In this example we wanted to know at which biaxial strain in the (001) plane the volume per atom of In4P3Cl3 (P-1) reached 24.88 Å³, within 0.07 Å³. We answered this with PBE+D3(BJ) calculations in VASP. We could only run calculations at -2, -1, 0, +1 and +2 %, so we limited the search to these settings.

As a starting point we chose 0 %. The result was 24.54 Å³. We were too low at this stage. Since stretching a crystal usually gives it more volume, we moved to +1 %, on the side that should correct this. That run gave 24.88 Å³. This met the target of 24.88 Å³ within the tolerance, so we stopped.